### Maximum gap near the Fermi level among gallium-doped crystals

Search among 12 gallium-doped crystals for a maximum gap near the Fermi level of 0.5 eV, within 0.1 eV. Each maximum gap near the Fermi level is calculated separately, with PBEsol in VASP. Each candidate has a known distance to the site's neighbours from earlier work. The values are these:

| candidate | crystal structure | defect | mean distance to neighbours (Å) |
|---|---|---|---|
| GeSnO4 | P-42_1m | Ga-doped, cell of 24 atoms | 1.9910 |
| Y3Sc3InN7 | R3m | Ga-doped, cell of 42 atoms | 2.2910 |
| MgO | wurtzite | Ga-doped, cell of 36 atoms | 1.9125 |
| Mg2SiO4 | Imma | Ga-doped, cell of 28 atoms | 2.1514 |
| Si7Ge | R3m | Ga-doped, cell of 32 atoms | 2.3776 |
| SiO2 | P2_12_12_1 | Ga-doped, cell of 24 atoms | 1.8211 |
| CaZn2O3 | P3m1 | Ga-doped, cell of 24 atoms | 1.9219 |
| Al8BiAs7 | Pmm2 | Ga-doped, cell of 32 atoms | 2.4897 |
| Mg2C | antifluorite | Ga-doped, cell of 24 atoms | 2.2851 |
| HfTiSi2C4 | P3m1 | Ga-doped, cell of 32 atoms | 2.0619 |
| SiGe3 | R3m | Ga-doped, cell of 28 atoms | 2.4072 |
| SiGeO4 | I4_1md | Ga-doped, cell of 36 atoms | 1.9293 |

Earlier data on gallium-doped crystals help here. Those with a larger distance to the site's neighbours tend to have a smaller maximum gap near the Fermi level. So the distance to the site's neighbours points to the next candidate.

1. The search begins with Ga-doped CaZn2O3, whose maximum gap near the Fermi level is 1.0 eV.
2. The result is above the target. So the next pick is Ga-doped GeSnO4, with a larger distance to the site's neighbours of 1.9910 Å. It gives 1.3 eV.
3. With Ga-doped GeSnO4 the result got worse, not better. So the distance to the site's neighbours is not the whole story. The search continues. Since the result is too high, the next candidate has a larger distance to the site's neighbours. This is Ga-doped HfTiSi2C4, with 2.0619 Å. Its result: 0.9 eV.
4. Linear estimate from the last two results: a distance to the site's neighbours of about 2.1328 Å. The nearest remaining candidate is Ga-doped Mg2SiO4 (2.1514 Å). Result: 3.1 eV.
5. Ga-doped Mg2SiO4 breaks the rule of thumb. Its result lies further from the target. Other factors besides the distance to the site's neighbours matter. The search continues. Since the result is too high, the next candidate has a larger distance to the site's neighbours. This is Ga-doped Al8BiAs7, with 2.4897 Å. Its result: 0.5 eV.

The result is within the tolerance. The search ends with this crystal.